Finding the pressure at which Na3Sb (P6_3/mmc) reaches a given volume per atom

At which pressure does the volume per atom of Na3Sb (P6_3/mmc) come to 24.4 Å³, to within 0.3 Å³? We answer this question with PET-OMAD-S calculations in UPET. The admissible settings for a run are 0, 2, 4, 6 and 8 GPa. No other values can be treated.

Starting at 0 GPa, we obtain 28.9 Å³. As the value found so far is too high and pressure lowers the volume per atom, the search continues with 4 GPa. The result at this setting is 24.9 Å³. The last step went in the right direction but not far enough, so we go further, to 8 GPa. This gives 22.6 Å³. Since the target is bracketed by the runs at 4 GPa and 8 GPa, the next run is at 6 GPa, between the two. It gives 23.6 Å³. The search ends without a suitable setting. The results for 4 GPa and 6 GPa, which are adjacent settings, lie on either side of 24.4 Å³, yet neither is within the tolerance. Of the two, 4 GPa comes closest, giving 24.9 Å³. Interpolating linearly between them, one would reach the target at about 4.8 GPa.